Share of Hf replaced by Zr needed for a chosen volume per atom in HfS2 (R-3m)

The volume per atom of HfS2 (R-3m) should come to 22.070 Å³, give or take 0.010 Å³. We vary the share of Hf replaced by Zr and compute the volume per atom with SevenNet-l3i5+D3(BJ) in SevenNet. The search is limited to 0, 25, 50 and 75 %. Runs at other settings are not possible.

Starting at 25 % yields 22.155 Å³. The result is above the target. A single run cannot tell the direction, so the next one is at 75 %. It gives 22.311 Å³. The value moved the wrong way, so we try 0 % on the other side. The result is 22.067 Å³. The value is close enough. The search ends after three runs.

All runs described above are listed here in order.

| share replaced (%) | volume per atom (Å³) |
|---|---|
| 25 | 22.155 |
| 75 | 22.311 |
| 0 | 22.067 |